Here 12 crystals of space group I4mm are screened for a formation energy of −0.90 eV/atom, with a tolerance of 0.05 eV/atom, by calculating one candidate after the other with PBEsol in the unnamed plane-wave code. The table below lists the mean nearest-neighbour distance for each candidate, taken from earlier calculations.

| candidate | mean nearest-neighbour distance (Å) |
|---|---|
| Sc2Hf2CuAg3 | 2.845 |
| AlNiCu | 2.454 |
| Ta4Se3SN4 | 2.320 |
| La4Sn3PbO4 | 2.611 |
| CaZn3Ga | 2.621 |
| SnPbSeO2 | 2.377 |
| Ti2VCN2 | 2.060 |
| LiLaSi3 | 2.604 |
| InNiAg | 2.652 |
| Ta2V2Si4AsP3 | 2.487 |
| SrAgGe3 | 2.742 |
| TaSiGe | 2.707 |

Since earlier results for crystals of space group I4mm show that a larger mean nearest-neighbour distance mostly comes with a higher formation energy, that relation is used to decide which candidate to try.

First up is AlNiCu, with a result of −0.35 eV/atom. That is too high, so the next candidate should have a mean nearest-neighbour distance that is smaller: Ta4Se3SN4, with 2.320 Å. It gives −0.87 eV/atom. This crystal fits the requirement, so no further candidates need to be checked.